Using HSEsol in VASP 6.6.1, we searched among 9 films that contain scandium for one whose ionisation energy is 4.92 eV, allowing a deviation of 0.04 eV, and calculated the candidates one by one. The structures used here were relaxed beforehand with PBE.

The table below lists the band gap of the candidates, taken from calculations carried out earlier.

| candidate | crystal structure | film | band gap (eV) |
|---|---|---|---|
| YScN2(001) | – | 9 Å, Y at the surface | 1.0 |
| ScAlN2(110) | P4/mmm | 4.3 Å | 2.1 |
| YScInN3(010) | – | 7 Å, Y at the surface | 2.2 |
| ScInN2(11-20) | R-3m | 9.9 Å | 1.3 |
| Sc2AlInN4(11-20) | P3m1 | 3.5 Å | 2.8 |
| ScN(001) | – | 9 Å, Sc at the surface | 1.0 |
| Sc2GaN3(10-10) | P-3m1 | 10.9 Å | 2.0 |
| ScAlGaN3(010) | Imm2 | 4.4 Å | 2.9 |
| Lu2Sc2BiSb2P(11-20) | – | 9 Å, P at the surface | 0.6 |

Earlier results for films that contain scandium show that those with a larger band gap mostly also have a higher ionisation energy, and this was used to guide the choice of candidates.

The first candidate was ScN(001), whose ionisation energy came out as 4.12 eV. This is too low, so we turned next to a crystal with a larger band gap, namely Sc2GaN3(10-10), whose band gap is 2.0 eV. It gave 4.99 eV. With the value above the target, we moved to ScInN2(11-20), whose band gap of 1.3 eV is smaller, and found 4.92 eV. The search therefore stopped with this crystal as the one being looked for.